To find a Young's modulus of 33 GPa within 6 GPa among 11 crystals of space group P3m1, the candidates are calculated one by one with SevenNet-0 in SevenNet.

The mean nearest-neighbour distance of the candidates, as obtained in earlier calculations, is summarised in the following table.

```
candidate   mean nearest-neighbour distance (Å)
Al2PN                                    2.0107
LaLuY2O6                                 2.3079
ZrWC                                     2.1991
GaB3Sb2As2                               2.1781
NaAlTe2                                  2.6894
GaInSb2                                  2.7518
Zn2TeSe                                  2.5442
MgNiO2                                   2.1088
MnCdTe2                                  2.7736
Al3P2N                                   2.1282
Mg3TeS2                                  2.5222
```

Within crystals of space group P3m1, earlier results link a larger mean nearest-neighbour distance to a smaller value of Young's modulus in most cases. The candidates are chosen accordingly. Starting with MgNiO2, the Young's modulus is found to be 188 GPa. To bring the value down, the next candidate is MnCdTe2, with a larger mean nearest-neighbour distance of 2.7736 Å. Its result is 22 GPa. A straight line through the last two results places the target at a mean nearest-neighbour distance of about 2.7295 Å. Of the remaining candidates, GaInSb2 comes closest with 2.7518 Å, and it gives 34 GPa. This crystal fulfils the condition, which concludes the search.